This section records a search among 15 crystals that contain yttrium for one with a formation energy of -1.54 eV/atom, with a tolerance of 0.10 eV/atom. Candidates are calculated one after another with SevenNet-l3i5 using SevenNet. For each candidate, the mean nearest-neighbour distance is already known from previous calculations and is tabulated below.

| candidate | mean nearest-neighbour distance (Å) |
|---|---|
| YPO4 (I4_1/amd) | 1.6857 |
| YN (rock salt) | 2.4605 |
| YNbO4 (P2_1/c) | 2.0387 |
| YNbPb2O6 (P4/mmm) | 2.2193 |
| YCoNi3B (C222) | 2.2452 |
| NaYZr2O6 (Pmm2) | 2.0856 |
| YGaNi3Bi (P-6m2) | 2.6085 |
| Y2AsPO8 (I-4m2) | 1.7526 |
| YCo4B (P6/mmm) | 2.2526 |
| YCd4AsO4 (P4/mmm) | 2.3453 |
| Y2CuO4 (I4/mmm) | 2.1221 |
| Ho3YN4 (Pm-3m) | 2.4447 |
| LaY2H6F3 (R-3m) | 2.1848 |
| YAs (rock salt) | 2.9192 |
| YCuSO (P-6m2) | 2.1624 |

The choice is guided by earlier results for crystals that contain yttrium: within that group, those with a larger mean nearest-neighbour distance mostly show a higher formation energy. The search starts with YPO4, which gives -3.03 eV/atom. The result is below the target, which points to a crystal with a larger mean nearest-neighbour distance. YCuSO, whose mean nearest-neighbour distance is 2.1624 Å, gives -1.53 eV/atom. Being within the tolerance, this crystal satisfies the search, and no further candidates are examined.